# Finding the pressure at which ZnSnN2 (Pna2_1) reaches a target band gap

Using PBE in the unnamed plane-wave code, we search for the pressure at which the band gap of ZnSnN2 (Pna2_1) equals 0.24 eV within 0.01 eV. You can only run the calculation at the following settings: 0, 0.3, 0.7, 1.5, 3, 5, 7.5 and 10 GPa.

The first run, at 0 GPa, gives 0.11 eV.

Our first run sat at the end of the range of settings, and its value came out too low. Only settings on one side remain, so we try 0.3 GPa next, which gives 0.12 eV.

Drawing a straight line through the last two results, we expect the target at about 3.90 GPa. We run at the closest available setting, 3 GPa, and get 0.17 eV.

From a straight line through the last two points, the target should lie near 6.78 GPa. The closest setting we can use is 7.5 GPa, and there the result is 0.24 eV.

This meets the target: at 7.5 GPa the result is 0.24 eV, after four runs in total.

The table below lists all the runs described above, in the order in which they were made.

| pressure (GPa) | band gap (eV) |
|---|---|
| 0 | 0.11 |
| 0.3 | 0.12 |
| 3 | 0.17 |
| 7.5 | 0.24 |